The mean nearest-neighbour distance of ZnS (zinc blende) is to be brought to 2.3439 Å (tolerance 0.0040 Å) by varying the share of S replaced by Se. Each run uses LDA in VASP. Available settings for the runs: 0, 25, 50, 75 and 100 %. No other values can be run.

Run 1, at 50 %, gives 2.3360 Å. With the value too low and only one run so far, the next run is at 0 %. It gives 2.2966 Å.

That step went the wrong way. At 100 % the result is 2.4154 Å. The results at 50 % and 100 % enclose the target. At 75 %, in between, the value is 2.3539 Å. Search ended without a match. The results for 50 % and 75 %, which are neighbouring settings, lie on either side of 2.3439 Å, both outside tolerance. 50 % is closest at 2.3360 Å. Interpolated setting for the target: about 61 %.

Runs, in chronological order:

\begin{tabular}{lr}
\hline
share replaced (\%) & mean nearest-neighbour distance (Å) \\
\hline
50 & 2.3360 \\
0 & 2.2966 \\
100 & 2.4154 \\
75 & 2.3539 \\
\hline
\end{tabular}